Selecting one of the crystals that contain tellurium by band gap

Among 10 crystals that contain tellurium, I searched for one with a band gap within 0.10 eV of 1.95 eV, calculating the candidates one at a time with SCAN in GPAW. The structures used here were relaxed beforehand with r2SCAN.

Below, each candidate is listed with its known mean atomic mass.

```
candidate     structure  mean atomic mass (u)
ZnTe          rock salt                    96
Mg2TeS            I-42d                    52
ZnTe           wurtzite                    96
Mg4TeSe3          Pm-3m                    58
GaAuTe2           I-42d                   130
Ga2TeS             R-3m                    75
InTe             I4/mcm                   121
K2Te       antifluorite                    69
Sn2PbTe3          P-3m1                   138
GeSnTeSe         P4/mmm                    99
```

I relied on a trend seen in earlier results for crystals that contain tellurium: where the mean atomic mass is higher, the band gap mostly falls.

1. The first candidate is ZnTe (rock salt), and its band gap comes out as 0.00 eV.
2. That is too low, so I turned next to a crystal with a lower mean atomic mass: Mg2TeS, whose mean atomic mass is 52 u. It gives 3.09 eV.
3. A straight line through the last two results puts the target at a mean atomic mass of about 68 u. Of the remaining candidates, K2Te comes closest (69 u), and it gives 2.53 eV.
4. The result lies above the target, so the next candidate was Ga2TeS, with a higher mean atomic mass of 75 u. Its result is 0.00 eV.

After four runs, the search ends without a match. From the results so far and the rule that guided the search, I expected the wanted crystal to have a mean atomic mass between 69 u and 75 u, but none of the untried candidates falls in that range. The closest result was that of K2Te, at 2.53 eV.